At which pressure does the volume per atom of ZnHgSe2 (P3m1) reach 23.89 Å³, within 0.09 Å³? Calculations with PBEsol in VASP 6.6.1 answer this. Runs could be performed at 0, 1.5, 3 and 4.5 GPa and at no other settings.

The first run, at 0 GPa, gives 25.60 Å³. Here the value was too high, and pressure lowers the volume per atom. The next setting chosen on that basis was 1.5 GPa, giving 24.96 Å³. The last two runs, joined by a straight line, point to about 4.0 GPa. The closest available setting, 4.5 GPa, gives 23.89 Å³. Since this is within the tolerance of the target value, the search was complete after three runs.

Listed below, in order of execution, are all the runs discussed so far.

| pressure (GPa) | volume per atom (Å³) |
|---|---|
| 0 | 25.60 |
| 1.5 | 24.96 |
| 4.5 | 23.89 |